### Progress on adjusting pressure to bring the lattice parameter c of LaIrGe3 (I4mm) to a target value

For LaIrGe3 (I4mm), the task is to tune the pressure until the lattice parameter c is 10.0959 Å, within 0.0080 Å. Each setting is calculated with r2SCAN in the unnamed code. The available settings are 0, 2, 4 and 6 GPa, and any answer must come from this list.

A first run at 4 GPa yields 9.9813 Å.
Our current value was too low. Physics helps here: pressure usually shortens the lattice parameters. That fixes the side of the next setting, 0 GPa, and the run there gave 10.0906 Å.
That meets the target of 10.0959 Å within the tolerance, which ends the search after two runs.